The question addressed is which of 13 crystals of three elements has a minimum optical phonon frequency of 51.4 cm⁻¹, within 5.0 cm⁻¹. The minimum optical phonon frequency is calculated one candidate at a time with r2SCAN in the unnamed code. Earlier calculations provide the volume per atom of every candidate, as shown below.

| candidate | volume per atom (Å³) |
|---|---|
| SiGe3O8 (Pmmm) | 8.9 |
| TaNbC2 (P-4m2) | 14.0 |
| ZnCd3S4 (I-42m) | 23.8 |
| Al4CoNi3 (P4/mmm) | 11.7 |
| LaRh3Si2 (P6/mmm) | 16.6 |
| MgHgTe2 (P3m1) | 34.7 |
| In4SeS5 (C2) | 22.9 |
| SrAg2O2 (I4_1/amd) | 16.7 |
| ScAl3O6 (R3) | 9.2 |
| Al3Ga2Sb5 (I-4m2) | 29.2 |
| Ba3Sn2O7 (I4/mmm) | 15.5 |
| LaLuO3 (Pnma) | 14.6 |
| AlBSb2 (P3m1) | 23.6 |

The selection is guided by a trend seen in earlier results for crystals of three elements: where the volume per atom is larger, the minimum optical phonon frequency is mostly lower. A first calculation was made for ZnCd3S4, giving 59.0 cm⁻¹. The last result lies above the target, which points to a crystal with a larger volume per atom. Al3Ga2Sb5, at 29.2 Å³, produces 48.3 cm⁻¹. The result matches the target, 51.4 cm⁻¹, and this crystal is accepted. The search is completed after two runs.